Finding a target band gap among crystals of space group Pm-3m that contain sulfur

Question: which of 13 crystals of space group Pm-3m that contain sulfur reaches a band gap of 2.96 eV, within 0.10 eV? Candidates are taken one by one and calculated with r2SCAN in GPAW. Before these calculations, the structures had been relaxed with PBEsol. The table below gives the known mean atomic mass of each candidate.

```
candidate  mean atomic mass (u)
Na8Se3S                      38
Sn4Se3S                      93
YSc3S4                       44
Pb4SeS3                     125
Li8Te3S                      39
Li8TeS3                      23
Na8SeS3                      30
S                            32
Y3ScS4                       55
Sr4SeS3                      66
MgZn3S4                      44
Sn4SeS3                      81
BaCa3S4                      48
```

Among crystals of space group Pm-3m that contain sulfur, a higher mean atomic mass has mostly gone with a smaller band gap in earlier results. The search uses this to pick candidates.

The first candidate is Pb4SeS3, with a band gap of 0.43 eV. Since the value lies below the target, we take Sn4SeS3, whose mean atomic mass is lower at 81 u. Its result is 0.00 eV. For Sn4SeS3 the value went the wrong way. This shows that mean atomic mass is only a rough guide, and the search continues. Since the value lies below the target, we take Li8TeS3, whose mean atomic mass is lower at 23 u. Its result is 2.97 eV. This crystal is the one that was looked for, so the search stops here.